### Search over pressure for a given lattice parameter a of WMoO6 (P4/mmm)

At which pressure does the lattice parameter a of WMoO6 (P4/mmm) come to 3.814 Å, within 0.003 Å? Calculations with PET-OMat-S in UPET are used to answer this. No runs can be made at settings other than 0, 4, 8 and 12 GPa.

A first run at 0 GPa yields 3.838 Å. The value so far is too high. Since pressure usually shortens the lattice parameters, the next setting is 8 GPa, which gives 3.793 Å. From a straight line through the two latest points, the target lies at about 4.3 GPa. At 4 GPa, the nearest setting, the result is 3.815 Å. This run is within the tolerance. No further settings are tried.